### Search over biaxial strain in the (001) plane for a given in-plane stress of Ga6Sb5As (Cm)

Which biaxial strain in the (001) plane brings the in-plane stress of Ga6Sb5As (Cm) to -1.2 GPa, within 0.1 GPa? Calculations with PBEsol, done in VASP, settle this. Runs are possible only at -1, -0.5, +0.5 and +1 %.

First run at -0.5 %. Result: -0.6 GPa. The value is too high. We know that more stretching needs more tensile stress. So we move to -1 %. The result is -1.2 GPa. The result is close enough to the target. No further run is needed.